### Search over thickness of a film with (101) faces for a wanted density of states near the Fermi level of TiAl (P4/mmm)

The question was at which thickness of a film with (101) faces the density of states near the Fermi level of TiAl (P4/mmm) reaches 1.22 states/eV per atom, within 0.01 states/eV per atom. It was answered by calculations with LDA in Quantum ESPRESSO. All structures used here had first been relaxed with r2SCAN. Calculations are restricted to the settings 4.6, 6.9, 9.2 and 11.5 Å, and no others can be run.

At 4.6 Å, the first run gave 1.63 states/eV per atom. Since the first run already used an extreme setting and its value came out too high, the search could only continue in one direction. The next run was made at 9.2 Å, which gave 1.25 states/eV per atom. This moved toward the target but not far enough, and the next run was made further on, at 11.5 Å. It gave 1.22 states/eV per atom. The search was finished after three runs: at 11.5 Å, 1.22 states/eV per atom was obtained, which meets the target of 1.22 states/eV per atom.